We want the share of Si replaced by Ge at which the lattice parameter b of CdSiAsP (Cc) comes to 8.323 Å, give or take 0.006 Å, and we are finding it with SevenNet-l3i5 in SevenNet. Runs are only possible at 0, 25, 50, 75 and 100 %.

We started at 50 % and got 8.349 Å. Too high so far. To see which way the value moves, we ran a second point at 100 % and got 8.407 Å. Following a straight line through the last two runs, the target should be near 28 %. At 25 %, the nearest setting available, we get 8.321 Å. That result falls inside the tolerance, which completes the search.